Aim: find the share of C replaced by Si at which TaC (rock salt) has a density of 14.22 g/cm³, within 0.20 g/cm³, using PBE in VASP. Calculations can be done at 0, 25, 50, 87.5 and 100 % and at no other settings.

Starting at 25 % gives 12.90 g/cm³. Too low. One run gives no direction, so the second is at 87.5 %, giving 10.42 g/cm³. Wrong direction. Next is 0 %, on the other side, which gives 14.26 g/cm³. This meets the target of 14.22 g/cm³ within tolerance, and no further runs are needed. By interpolation between runs, the value 14.22 g/cm³ falls at about 0.7 %.